## The volume per atom of VGaPb2O6 (P4/mmm) as a function of pressure

Calculations with PET-MAD-S 1.6 in UPET 0.3.1 serve to find the pressure that brings the volume per atom of VGaPb2O6 (P4/mmm) to 11.68 Å³, to within 0.04 Å³. Calculations are available only at 0, 4, 8 and 12 GPa, so the answer must be chosen from these settings.

A first calculation at 4 GPa yields 11.45 Å³. The value so far is too low. Since pressure lowers the volume per atom, the next run uses 0 GPa, which gives 11.71 Å³. The result is within the tolerance, which ends the search after two runs. Interpolation between the runs puts the exact value of 11.68 Å³ at about 0.46 GPa.